At which strain along [0001] under uniaxial stress does the density of ScTiC2 (R-3m) reach 4.22 g/cm³, within 0.01 g/cm³? I answer this question with SevenNet-l3i5 calculations in SevenNet. The settings at which I am able to carry out runs are -2, -1, 0, +1 and +2 %.

I begin at 0 %, which gives 4.27 g/cm³. My result is too high at this point. Since stretching a crystal usually lowers its density, the next setting should be +1 %. It gives 4.25 g/cm³. From the last two runs, a straight line suggests about +2.5 %. I take +2 %, the nearest available setting, which gives 4.22 g/cm³. With this I have reached 4.22 g/cm³ within the tolerance, after three runs in all.